Among 12 crystals that contain hafnium, one is sought whose Young's modulus lies within 9.00 GPa of 340.12 GPa. Candidates are calculated one after the other, using PET-OMat-S in UPET. For each candidate, the formation energy is known from earlier calculations. The values follow.

```
candidate          formation energy (eV/atom)
HfMn3Fe3Ge6 (P2)                       -0.275
Hf2Fe8WMo (P3m1)                       -0.116
Zr5HfN8 (R-3m)                         -1.627
ZrHfAl3C4 (P-6m2)                      -0.534
HfCrGa4 (Pmmm)                         -0.044
Hf3VB4 (Pm)                            -0.702
Hf3Ru3BiAsP (P-6)                      -0.592
Hf4TiB5 (Immm)                         -0.386
Hf7V (P-6m2)                            0.098
ScZrHf2N (Cmcm)                        -0.731
ZrHf3CN (Amm2)                         -0.984
ZrHf4N5 (Immm)                         -1.810
```

Earlier data on crystals that contain hafnium link the formation energy to the Young's modulus. A higher formation energy there mostly means a lower Young's modulus. This directs the search.

1. The first run is for HfCrGa4. Its Young's modulus is 82.34 GPa.
2. Below the target. The search turns to Zr5HfN8, whose formation energy is -1.627 eV/atom, a lower value. Its result is 203.76 GPa.
3. The result is below the target. The next candidate should have a lower formation energy. ZrHf4N5, at -1.810 eV/atom, gives 341.76 GPa.

This crystal is the match. The search took three runs.